The question is at which shear strain between [110] and [001] the minimum direct gap of SiGe (zinc blende) reaches 2.009 eV, within 0.030 eV. Calculations with r2SCAN in the unnamed plane-wave code provide the answer. Calculations are available only at 0, +1.8, +3.6 and +5.4 %, so the search is confined to these settings.

The value obtained at 0 %, the starting point, is 2.152 eV.

With the first run placed at one end of the range of settings and its result too high, the remaining candidates all lay on one side, and the following run, at +1.8 %, gave 2.011 eV. That result falls within the tolerance, which brought the search to an end.